**Locating the thickness of a film with (110) faces at which AlSb (zinc blende) attains a target band gap**

At which thickness of a film with (110) faces does AlSb (zinc blende) attain a band gap of 0.784 eV (tolerance 0.010 eV)? This is addressed with rSCAN calculations performed in VASP. Crystal structures were relaxed beforehand with PBE. Calculations are available only at the following settings: 6.6, 11, 15.4 and 19.8 Å.

The first setting, 15.4 Å, yields 0.812 eV.

The value exceeds the target, and the direction of change is not yet known. A run at 6.6 Å gives 0.195 eV.

The target lies between the results at 6.6 Å and 15.4 Å. The intermediate setting 11 Å gives 0.788 eV.

This agrees with the target within the tolerance. The search ends after three runs.